# Setting the longitudinal speed of sound of AlIn2N3 (P-3m1) by strain along [0001] under uniaxial stress

For AlIn2N3 (P-3m1), which strain along [0001] under uniaxial stress gives a longitudinal speed of sound of 6.862 km/s within 0.020 km/s? Calculations with PBEsol in Quantum ESPRESSO answer this. We can run at -2.4, -1.2, 0, +1.2 and +2.4 % and at no other setting.

The first run is at 0 %. It gives 6.950 km/s. Above target. We try -2.4 % to learn which way to move. It gives 7.088 km/s. By a straight line through the last two results, the target lies at about +1.5 %. Closest setting: +1.2 %. It gives 6.870 km/s. This is within the tolerance. The search ends after three runs.